## Searching among crystals of three elements for a wanted band gap

My aim was to find a crystal among 10 crystals of three elements with a band gap of 0.403 eV, allowing a deviation of 0.100 eV. Each candidate was calculated separately with TM in VASP. The atomic positions and cell shapes come from a relaxation that I had done before with HSE06+D3.

Since the mean atomic mass was already available for all candidates, I collected it in this table.

<table>
<tr><th>candidate</th><th>mean atomic mass (u)</th></tr>
<tr><td>Ga4Se3S (Pm)</td><td>68</td></tr>
<tr><td>Bi2Te2Se (R-3m)</td><td>150</td></tr>
<tr><td>CdH6C2 (P2_1/c)</td><td>16</td></tr>
<tr><td>Cu2SnCl6 (R-3)</td><td>51</td></tr>
<tr><td>Cu2GeCl6 (R-3)</td><td>46</td></tr>
<tr><td>AlIn2Se3 (P1)</td><td>82</td></tr>
<tr><td>CSO (R3m)</td><td>20</td></tr>
<tr><td>Ca2Al2Se5 (P-3m1)</td><td>59</td></tr>
<tr><td>Mg2Al2Se5 (P-3m1)</td><td>55</td></tr>
<tr><td>Zn2Al2Se5 (P-3m1)</td><td>64</td></tr>
</table>

Since earlier results for crystals of three elements show that a higher mean atomic mass mostly means a smaller band gap, I used the mean atomic mass to decide where to look next.

The first candidate I calculated was Mg2Al2Se5, and its band gap came out as 1.639 eV.

Because the result was too high, I looked for a higher mean atomic mass and chose AlIn2Se3 at 82 u. I got 1.285 eV.

A straight line through the last two results puts the target at a mean atomic mass of about 149 u. Of the candidates left, Bi2Te2Se (150 u) comes nearest, and it gave 0.369 eV.

So this is the crystal I was searching for, and I stopped at this point.